**Which biaxial strain in the (0001) plane gives the mean nearest-neighbour distance we want for GaBO3 (R-3c)**

We want the biaxial strain in the (0001) plane at which GaBO3 (R-3c) has a mean nearest-neighbour distance of 1.5117 Å, to within 0.0009 Å. To find it we run PBEsol in VASP 6.6.1 at several settings. Only 0, +1, +2 and +3 % are available as settings for a run.

Our first setting is 0 %. It gives 1.5051 Å. Our last value was too low, and since stretching a crystal usually moves its atoms apart, we know where to look next. The run at +2 % gives 1.5172 Å.

The linear estimate from the two latest results is about +1.1 %. At +1 %, the nearest available setting, the result is 1.5112 Å. That meets the target of 1.5117 Å within the tolerance, so no further runs are needed.